We look for a shear modulus of 171 GPa, within 6 GPa, among 10 crystals of three elements. Each candidate is calculated in turn with PBE in Quantum ESPRESSO 7.5. From previous calculations, the volumes per atom of the candidates are:

```
candidate,volume per atom (Å³)
NaScF4 (R-3m),12.70
Fe3PdN (Pm-3m),11.47
Mg3Se2S (Imm2),25.58
HfSnO4 (Cmmm),12.66
Si5SnC6 (P3m1),11.41
ScGaN2 (P3m1),13.18
HfTi2N3 (P-3m1),10.35
Al3As2N (I-4m2),18.20
HfTa3C4 (Pm-3m),11.49
NaNbO2 (P6_3/mmc),11.22
```

In previous results for crystals of three elements, the shear modulus is mostly lower when the volume per atom is larger. That trend guides which candidate to try.

The first candidate is NaScF4, with a shear modulus of 29 GPa. Too low, so a smaller volume per atom is wanted next. NaNbO2, with 11.22 Å³, gives 100 GPa. Since the value lies below the target, we take HfTi2N3, whose volume per atom is smaller at 10.35 Å³. Its result is 171 GPa. So this crystal meets the target 171 GPa, and no further candidates need to be checked.